Among 15 crystals of space group P-4m2, we seek a crystal whose longitudinal speed of sound equals 7.40 km/s to within 0.20 km/s. Candidates are calculated one after the other with PET-MAD-S 1.6, using UPET. Values of the mean nearest-neighbour distance are available for every candidate from prior calculations. They are given in the table.

```json
[
  {"candidate": "TiVC2", "mean nearest-neighbour distance (Å)": 1.98},
  {"candidate": "ZrSiC2", "mean nearest-neighbour distance (Å)": 2.00},
  {"candidate": "Ba2HI2F", "mean nearest-neighbour distance (Å)": 3.00},
  {"candidate": "GaAlN2", "mean nearest-neighbour distance (Å)": 1.91},
  {"candidate": "InBN2", "mean nearest-neighbour distance (Å)": 1.78},
  {"candidate": "Al3Ga3Cu2", "mean nearest-neighbour distance (Å)": 2.73},
  {"candidate": "GaInAs2", "mean nearest-neighbour distance (Å)": 2.52},
  {"candidate": "Cs2AgBiSb2", "mean nearest-neighbour distance (Å)": 3.32},
  {"candidate": "GaAlP2", "mean nearest-neighbour distance (Å)": 2.37},
  {"candidate": "Ge3C", "mean nearest-neighbour distance (Å)": 2.16},
  {"candidate": "In3AgSb2Te2", "mean nearest-neighbour distance (Å)": 2.81},
  {"candidate": "GaAlAs2", "mean nearest-neighbour distance (Å)": 2.46},
  {"candidate": "MgZnCd2Te4", "mean nearest-neighbour distance (Å)": 2.76},
  {"candidate": "SiSn3", "mean nearest-neighbour distance (Å)": 2.69},
  {"candidate": "YGaN2", "mean nearest-neighbour distance (Å)": 2.07}
]
```

Earlier results for crystals of space group P-4m2 show that those with a larger mean nearest-neighbour distance mostly have a lower longitudinal speed of sound. This guides the choice of the next candidate. The search begins with GaAlN2. Its longitudinal speed of sound is 8.71 km/s. This is too high, so a crystal with a larger mean nearest-neighbour distance is taken next: Ge3C, with a mean nearest-neighbour distance of 2.16 Å. It gives 5.71 km/s. A straight line through the last two results places the target at a mean nearest-neighbour distance of about 2.02 Å. Of the remaining candidates, ZrSiC2 comes nearest (2.00 Å), and it gives 7.43 km/s. This crystal is therefore the one sought, and the search ends.